# Selecting among crystals of space group P-4m2 by effective electron mass

Task: find which of 13 crystals of space group P-4m2 has an effective electron mass of 0.045 mₑ, within 0.010 mₑ. Effective electron mass is calculated one candidate at a time with LDA in SIESTA 5.4.2. The candidates and their minimum direct gaps, from earlier calculations:

| candidate | minimum direct gap (eV) |
|---|---|
| ZrHf3O8 | 4.248 |
| Al3AgAs2Se2 | 1.142 |
| ZrGe3O8 | 1.138 |
| ScGaN2 | 2.989 |
| Na2MgZnAs2 | 0.619 |
| Sc2AlInN4 | 1.988 |
| LiIn3P2Te2 | 0.760 |
| CdHgS2 | 0.337 |
| ZnCdSe2 | 0.831 |
| Cd2TeSe | 0.470 |
| Al2SbAs | 0.703 |
| CdZnS2 | 1.544 |
| YGaN2 | 1.879 |

Among crystals of space group P-4m2, a larger minimum direct gap has mostly gone with a larger effective electron mass in earlier results. The search uses this to choose candidates.

First run: ZrGe3O8, giving 0.231 mₑ.

CdHgS2 follows, chosen for its smaller minimum direct gap of 0.337 eV. Result: 0.042 mₑ.

That meets the target within the tolerance. This crystal is the one sought, and the search ends here.